This section follows a search for the biaxial strain in the (001) plane that brings the density of MnFeNi5Pd (Amm2) to 8.78 g/cm³, with a tolerance of 0.02 g/cm³, based on PET-OMat-S runs in UPET. Runs are available at -3, -1.5, 0, +1.5 and +3 % and at no other settings, which means the setting in question can only be one of these.

A first calculation at 0 % yields 8.97 g/cm³. It is known that stretching a crystal usually lowers its density. With the current value too high, this pointed the search toward +3 %, and the run there gave 8.77 g/cm³. The result is within the tolerance of the target, which concludes the search.